A substitution energy of 1.6 eV, within 0.4 eV, is sought among 10 mercury-doped crystals. The substitution energy of each candidate is obtained separately from a PET-OMat-S calculation in UPET 0.3.1.

Earlier calculations give the distance to the site's neighbours of each candidate, as listed in the table below.

| candidate | crystal structure | defect | mean distance to neighbours (Å) |
|---|---|---|---|
| Al5Ga2InN8 | P-42m | Hg-doped, cell of 32 atoms | 2.2237 |
| AlAgTe2 | I-42d | Hg-doped, cell of 32 atoms | 2.8404 |
| GaInN2 | P3m1 | Hg-doped, cell of 36 atoms | 2.2634 |
| K2NaAlF6 | Fm-3m | Hg-doped, cell of 40 atoms | 2.2132 |
| ScSbTe2Se | – | Hg-doped, sheet, cell of 35 atoms | 2.6694 |
| TaNbAl6 | P4/mmm | Hg-doped, cell of 32 atoms | 2.8884 |
| Ga5As4P | Cm | Hg-doped, cell of 30 atoms | 2.6198 |
| Al2GaInN4 | P-42m | Hg-doped, cell of 32 atoms | 2.2852 |
| InBO3 | R-3c | Hg-doped, cell of 40 atoms | 2.0615 |
| AuPd | R-3m | Hg-doped, cell of 32 atoms | 2.8833 |

Among mercury-doped crystals, a larger distance to the site's neighbours has generally gone together with a lower substitution energy in earlier results, which helps to decide which candidate to try. Starting with Hg-doped Al5Ga2InN8, the calculation gives 6.7 eV. As the result is too high, the search moves to a larger distance to the site's neighbours and takes Hg-doped ScSbTe2Se (2.6694 Å), which comes out at 0.1 eV. Following a straight line through the last two results, the target should lie at a distance to the site's neighbours of about 2.5681 Å. The nearest candidate still available is Hg-doped Ga5As4P, with 2.6198 Å, and it gives 1.3 eV. This result lies within the tolerance, and the crystal is the one sought.